**How I found the pressure for a chosen lattice parameter a in CoGe (P2_13)**

I wanted to find the pressure at which CoGe (P2_13) has a lattice parameter a of 4.5468 Å, give or take 0.0030 Å, and used WC in SIESTA to get there. Runs are only possible at 0, 2, 4, 6 and 8 GPa, so I'll stick to those.

I started at 0 GPa and got 4.5901 Å. The result so far is too high, and pressure usually shortens the lattice parameters. That points to 2 GPa, and the run there gave 4.5723 Å.

A linear estimate from the last two runs gives roughly 4.9 GPa, so the next run was at 4 GPa, the closest I can do, with 4.5589 Å. Fitting a straight line to the last two points puts the target near 5.8 GPa, so I ran the closest available setting, 6 GPa, and got 4.5460 Å. This is close enough to 4.5468 Å, so no further runs were needed.